## How the pressure controls the minimum direct gap of Ba2ZrSnO6 (Fm-3m)

The target is a minimum direct gap of 6.416 eV for Ba2ZrSnO6 (Fm-3m), with a tolerance of 0.020 eV. The setting to be varied is the pressure. All runs use HSE06@PBE in GPAW. The structures used here come from an earlier relaxation with PBEsol. Runs are possible at 0, 2, 4, 6 and 8 GPa, and at no other setting.

We begin at 0 GPa. The result is 6.119 eV. The value from the first run is too low. That run used the outermost setting, so nothing lies further in that direction. We therefore turn to 2 GPa, and obtain 6.279 eV. A linear estimate from the last two results points to about 3.7 GPa. We take the closest setting, 4 GPa, and obtain 6.430 eV. This is within the tolerance. No further run is needed.